## Screening crystals that contain potassium for a target maximum zone-centre phonon frequency without LO shift

Sought is the one among 15 crystals that contain potassium whose maximum zone-centre phonon frequency without LO shift equals 53.96 cm⁻¹ within 10.00 cm⁻¹. Each candidate is calculated in turn with PET-MAD-S 1.6 using UPET. The following table lists the known mean atomic mass of every candidate.

```
candidate	structure	mean atomic mass (u)
K6SiTe	Pmmm	48.8
KLaCd4	F-43m	104.6
K2Mg2SbP	P4mm	46.6
KNaAgI3	Pmm2	91.8
K2Sn2SbP	P3m1	78.1
K2PbIF6	Fm-3m	52.6
K2HgAs	P6_3/mmc	88.4
Rb2K2Se3S3	Cm	58.2
KCl	rock salt	37.3
K2InAs	P6_3/mmc	67.0
K2ZnCdBi2	P-6m2	112.3
KTlTe	Pnma	123.7
KTaO3	cubic perovskite	53.6
KGeI3	cubic perovskite	98.5
KClF4	I4/mcm	25.1
```

Earlier results for crystals that contain potassium show that those with a higher mean atomic mass mostly have a lower maximum zone-centre phonon frequency without LO shift. This guides the choice of candidates.

1. A first calculation, for K2Mg2SbP, yields a maximum zone-centre phonon frequency without LO shift of 306.49 cm⁻¹.
2. With the value above the target, KGeI3 is tried next for its higher mean atomic mass of 98.5 u. The result is 60.04 cm⁻¹.

After two runs, KGeI3 gives 60.04 cm⁻¹, which meets the target.